At which pressure does the volume per atom of NaNO3 (R-3c) hit 11.510 Å³, within 0.100 Å³? We find out by running SCAN calculations in VASP. For this study, runs are limited to 0, 2.5, 5 and 7.5 GPa, with nothing in between.

Starting point: 0 GPa, which gives 11.796 Å³.

So far the result is too high. We know that pressure lowers the volume per atom, so that points to 5 GPa as the next setting. It gives 10.674 Å³.

Between 0 GPa and 5 GPa is where the target must be, so 2.5 GPa is next. That run gives 11.110 Å³.

The search ends without a match. 0 GPa and 2.5 GPa are neighbouring settings whose results bracket 11.510 Å³, yet both miss the tolerance. Best available: 0 GPa, with 11.796 Å³. Interpolating linearly between them gives about 1.0 GPa.